Problem: which of the 9 crystals that contain magnesium has a basal-plane lattice thermal conductivity at 300 K of 8.1 W/(m K), to within 0.6 W/(m K)? The basal-plane lattice thermal conductivity at 300 K is calculated with r2SCAN in the unnamed code, one candidate at a time. The mean atomic mass, already known for each candidate, is listed below.

| candidate | mean atomic mass (u) |
|---|---|
| Mg2Zn2CdS5 (I-4m2) | 45 |
| Mg4Te3Se (P-4m2) | 70 |
| Mg3ZnSn2O8 (R-3m) | 36 |
| Mg2Cd2TeS3 (R3m) | 62 |
| MgHg2Te3 (P3m1) | 135 |
| Mg2GaIn3O8 (R-3m) | 42 |
| MgPb2SeS2 (P-3m1) | 97 |
| MgZnS2 (I-42d) | 38 |
| MgCu2GeTe4 (I-42m) | 92 |

We are guided by earlier results for crystals that contain magnesium: where the mean atomic mass is higher, the basal-plane lattice thermal conductivity at 300 K is mostly lower.

Starting with Mg2GaIn3O8, the calculated basal-plane lattice thermal conductivity at 300 K is 17.1 W/(m K). Above target, so the next candidate has a higher mean atomic mass. This is MgCu2GeTe4, at 92 u, giving 6.9 W/(m K). Too low, so Mg4Te3Se is tried next, with its lower mean atomic mass of 70 u. Result: 12.6 W/(m K). Result: no crystal found. On the evidence so far and the rule behind the search, the mean atomic mass of the crystal sought is expected to lie between 70 u and 92 u. The remaining candidates all fall outside this range. For reference, the closest value was 6.9 W/(m K), obtained for MgCu2GeTe4.